Searching among films that contain tin for a given surface energy

The task was to find which of 15 films that contain tin had a surface energy of 1.222 J/m², within 0.040 J/m². The surface energy was calculated with WC in SIESTA 5.4.2 for one candidate at a time.

The following table gives the mean nearest-neighbour distance of the candidates, which had been calculated earlier.

```
candidate         crystal structure    film  mean nearest-neighbour distance (Å)
CuAuSn2(10-10)                P-3m1  11.0 Å                               2.6572
CdSn2Te3(10-10)               P-3m1  11.6 Å                               2.9606
SnPbTeS(11-20)                  R3m   4.3 Å                               2.7518
SnS2(110)                     I-42d   9.7 Å                               2.3849
SnO2(001)                    rutile   4.8 Å                               2.0038
ZnSnTeC(11-20)                  R3m   5.7 Å                               2.1115
MgSnN2(11-20)                 P-6m2   3.7 Å                               2.1139
PtSn2(111)                 fluorite   3.7 Å                               2.7990
Ge4SnTe4S(11-20)                R3m   6.3 Å                               2.6637
SnSiO4(010)                    Cmmm   6.4 Å                               1.8644
CuSn4(110)                     Ccce  11.1 Å                               2.6837
Sr2SnO4(110)                   Cmce   7.8 Å                               2.1293
GeSnO4(100)                    Cmmm   9.7 Å                               1.9334
Cu3Sn(100)                     Pmmn   4.3 Å                               2.5720
SnS(110)                       Pnma   5.6 Å                               2.5560
```

For films that contain tin, earlier results had shown that a larger mean nearest-neighbour distance mostly went with a lower surface energy. The next candidate was chosen with this in mind.

I started with CdSn2Te3(10-10), which gave 0.457 J/m². To bring the value up, a candidate with a smaller mean nearest-neighbour distance was needed. The choice was SnS2(110), at 2.3849 Å, and its result was 0.596 J/m². Since the result was below the target, I moved to a smaller mean nearest-neighbour distance and took GeSnO4(100) (1.9334 Å). This gave 1.241 J/m². This crystal was therefore the one sought, found after three runs.